The aim was a volume per atom of 21.178 Å³ for InAg (P3m1), with a tolerance of 0.003 Å³, reached by varying the strain along [0001] under uniaxial stress. All runs were done in VASP at the r2SCAN level. Runs were available for -0.8, 0, +0.8 and +1.6 %, and only for these.

A first run was made at 0 %. It gave 21.136 Å³.

It is known that stretching a crystal usually gives it more volume. With the value too low, +1.6 % was chosen next and gave 21.184 Å³.

Since the results at 0 % and +1.6 % bracketed the target, the next run was at +0.8 %, which lies between them. The result was 21.177 Å³.

This lay close enough to 21.178 Å³, and the search was ended after three runs.

All runs are collected in the table below, in the sequence in which they were performed.

```
strain (%)  volume per atom (Å³)
0                         21.136
1.6                       21.184
0.8                       21.177
```